## Selecting among crystals that contain yttrium by maximum zone-centre phonon frequency without LO shift

Task: find which of 13 crystals that contain yttrium has a maximum zone-centre phonon frequency without LO shift of 368 cm⁻¹, within 20 cm⁻¹. Maximum zone-centre phonon frequency without LO shift is calculated one candidate at a time with PBEsol in the unnamed code. Earlier calculations provide the following mean nearest-neighbour distances for the candidates.

```
candidate,mean nearest-neighbour distance (Å)
YSc2AlO6 (P-6m2),2.0133
YCuTe2 (I-42d),2.6716
LuYSc2O6 (Imm2),2.0926
Y2Si2Se7 (C2/m),2.3664
YAlAsP (Pmm2),2.5005
PaYO4 (I4_1/amd),2.2877
YNbO4 (I4_1/a),1.9480
Y3GaO (Pm-3m),2.5135
LuYV2O8 (I-4),1.8219
Y2ZnNiO6 (R-3),1.9525
YTaO4 (Cmc2_1),1.9938
YGaO3 (C2/m),1.9179
LaLu2YO6 (P4/mmm),2.2530
```

The choice is guided by earlier results for crystals that contain yttrium: where the mean nearest-neighbour distance is larger, the maximum zone-centre phonon frequency without LO shift is mostly lower. Candidate one, Y2Si2Se7, yields 422 cm⁻¹. To bring the value down, YAlAsP (mean nearest-neighbour distance 2.5005 Å, so larger) is tried: 354 cm⁻¹. The result lies within the tolerance, so the search stops at this crystal.